Among 9 crystals with the rock-salt structure, the aim is one with a density of 4.1 g/cm³, within 0.3 g/cm³. Candidates are calculated one after another with BLYP in SIESTA.

The mean atomic mass of each candidate is already known and is listed below.

```
candidate,mean atomic mass (u)
NiH,30
HfC,95
CdS,72
ZrN,53
TiN,31
AlN,20
NbN,53
ScN,29
TaC,96
```

Earlier results for crystals with the rock-salt structure point to a rule that holds for most of them: a higher mean atomic mass goes with a higher density. The candidates were picked on that basis. For CdS, the first candidate, the result is 5.5 g/cm³. Too high. I moved to a lower mean atomic mass with NbN (53 u), which gives 7.9 g/cm³. Against the rule of thumb, NbN moved the value away from the target. The mean atomic mass evidently does not decide alone. I continued from there. Since the value is too high, the next choice is AlN, whose mean atomic mass is lower at 20 u. The result is 3.9 g/cm³. So this crystal is the one that was wanted, and no further candidates need to be checked.